At which biaxial strain in the plane normal to [001] does the pressure of CsPbCl3 (cubic perovskite) reach 1.20 GPa, within 0.08 GPa? Calculations with LDA in the unnamed code are used to answer this question. Within this study, a crystal can be computed at -3, -2.4, -1.8, -1.2 and -0.6 % only.

The first run, at -1.2 %, gives 0.67 GPa. It is well established that stretching a crystal lowers the pressure in it. As the current result was too low, the setting -2.4 % was the sensible next choice, and it returned 1.45 GPa. A linear estimate from the two most recent results points to roughly -2.02 %. The closest setting that can be used is -1.8 %, and it yields 1.05 GPa. This search finds no suitable setting. The results for the neighbouring settings -2.4 % and -1.8 % enclose 1.20 GPa, though neither comes within the tolerance. The nearer result belongs to -1.8 %, at 1.05 GPa, and a linear interpolation between the pair meets the target at about -2.02 %.